I searched 13 films with (10-10) faces for an electron affinity of 3.36 eV within 0.06 eV. The electron affinity of each candidate was computed individually with LAK in VASP 6.6.1. The geometry of each crystal comes from a prior relaxation with PBEsol.

Earlier calculations give the band gap for every candidate, as shown below.

| candidate | crystal structure | film | band gap (eV) |
|---|---|---|---|
| GaN(10-10) | wurtzite | 11.0 Å | 2.144 |
| InAs(10-10) | wurtzite | 14.9 Å | 0.991 |
| PbSnS2(10-10) | R-3m | 4.8 Å | 1.134 |
| MgTe(10-10) | wurtzite | 4.0 Å | 3.409 |
| SiO2(10-10) | P3_121 | 10.0 Å | 4.523 |
| ZnSe(10-10) | wurtzite | 13.8 Å | 2.515 |
| AlP(10-10) | wurtzite | 10.0 Å | 2.440 |
| AlN(10-10) | wurtzite | 10.8 Å | 3.124 |
| Sn3Te2Se(10-10) | P-3m1 | 15.1 Å | 0.214 |
| Sc2GaN3(10-10) | P-3m1 | 10.8 Å | 1.350 |
| BaP2C(10-10) | R-3m | 9.0 Å | 1.056 |
| Li2ZrF6(10-10) | P-31m | 4.3 Å | 7.546 |
| MgO(10-10) | wurtzite | 11.4 Å | 3.360 |

For films with (10-10) faces, earlier results indicate that the electron affinity is mostly smaller where the band gap is larger. I chose the candidates accordingly.

I began with AlP(10-10), which gave 3.67 eV.

To bring the value down, I chose MgO(10-10), whose band gap is larger at 3.360 eV. Its result was 2.38 eV.

I estimated the required band gap at about 2.661 eV with a straight line through the last two points. ZnSe(10-10), at 2.515 eV, was the closest match left and gave 3.46 eV.

With the result too high, a larger band gap was called for, and AlN(10-10) (3.124 eV) came next, giving 2.75 eV.

The search ended without a match. From the results so far and the rule that guided the search, the wanted crystal should have a band gap between 2.515 eV and 3.124 eV, yet none of the untried candidates falls in that range. The closest result was that of ZnSe(10-10), at 3.46 eV.